## Finding the share of Ga replaced by In at which GaSb (zinc blende) reaches a target longitudinal speed of sound

To find the share of Ga replaced by In that brings the longitudinal speed of sound of GaSb (zinc blende) to 3.605 km/s (tolerance 0.030 km/s), we ran a series of PBEsol calculations in Quantum ESPRESSO. Within this study, runs can be made at 0, 25, 50, 75 and 100 % and at no other setting.

The first run, at 50 %, gives 3.716 km/s.

This is too high. Since one run does not show which direction to take, a second run was made at 0 %, giving 4.025 km/s.

At 75 %, the setting closest to the linear estimate of 68 %, the result is 3.604 km/s.

This lies within the tolerance, and the search for 3.605 km/s ended after three runs.